### RbKCa2F6 (Fm-3m): finding the right strain along [001] under uniaxial stress for a target minimum direct gap

Take RbKCa2F6 (Fm-3m). Which strain along [001] under uniaxial stress gives it a minimum direct gap of 6.436 eV, to within 0.006 eV? We'll find out by running WC in SIESTA 5.4.2. Runs are possible at 0, +1, +2 and +3 %. That's the full list.

We start at 0 %. That gives 6.509 eV. The first run used the extreme setting. Its value came out too high. That leaves one direction. We try +1 % and get 6.475 eV.

A linear estimate from the last two runs says about +2.1 %. Closest available is +2 %. It gives 6.437 eV. That is close enough to 6.436 eV. The search is done after three runs.